Among 16 crystals that contain tantalum, we look for one whose density of states near the Fermi level is 0.617 states/eV per atom, give or take 0.020 states/eV per atom, using r2SCAN+D3(BJ) in the unnamed code to calculate one candidate after another. The mean atomic mass of every candidate is already known and listed below.

| candidate | structure | mean atomic mass (u) |
|---|---|---|
| TiTaSi3Ge | C2 | 64.3 |
| Ta2Al5Cu | P4/mmm | 70.0 |
| Ta5Te2 | I4/mmm | 165.7 |
| TaWAs2Cl2 | P-6m2 | 97.6 |
| TaPtSe4 | P2/m | 115.3 |
| TaWMoS6 | P3m1 | 72.6 |
| TaWSe4 | P-6m2 | 113.4 |
| TaTeS | R3m | 113.5 |
| TaPtTe4 | P2/m | 147.7 |
| TaMoC2 | P4/mmm | 75.2 |
| TaNb | Cmmm | 136.9 |
| ScTaSb2Cl2 | P2/m | 90.1 |
| HfTaNbC3 | Imm2 | 81.4 |
| TaNb3B4 | Pm-3m | 62.9 |
| TaPtS4 | P2/m | 84.0 |
| Ta2CuRu | Cmmm | 131.6 |

Earlier results for crystals that contain tantalum show that those with a higher mean atomic mass mostly have a higher density of states near the Fermi level. This guides the choice of the next candidate.

The first candidate is ScTaSb2Cl2, with a density of states near the Fermi level of 0.395 states/eV per atom. Since the result is too low, the search turns to TaPtSe4, whose mean atomic mass is higher at 115.3 u. Its result is 0.509 states/eV per atom. The last two results, taken along a straight line, suggest a mean atomic mass of about 139.2 u. Among the remaining candidates, TaNb with 136.9 u lies closest. Its result is 1.335 states/eV per atom. The result lies above the target. We move to a crystal with a lower mean atomic mass, Ta2CuRu (131.6 u), and get 0.633 states/eV per atom. That matches the target of 0.617 states/eV per atom within the tolerance, so the search ends with this crystal.